Matching a set volume per atom among crystals of space group I4/mmm

Target: a volume per atom of 9.402 Å³, within 0.800 Å³, among 10 crystals of space group I4/mmm. Candidates are run one by one with PBE in the unnamed plane-wave code.

Each candidate's mean atomic mass is known beforehand, as listed below.

```
candidate,mean atomic mass (u)
Al2GaN3,28
NaB12,12
Sc4GeSe,55
Ta3Mo,160
B2N,12
GaH,35
ZnC2,30
Na,23
Zn,65
TiB3,20
```

Among crystals of space group I4/mmm, a higher mean atomic mass has mostly gone with a larger volume per atom in earlier results, and the choice follows this.

Sc4GeSe is run first and yields 28.318 Å³.

The result exceeds the target, so the search moves to a lower mean atomic mass: NaB12 (12 u) yields 9.145 Å³.

That matches the target of 9.402 Å³, so this is the crystal sought. The search ends after two runs.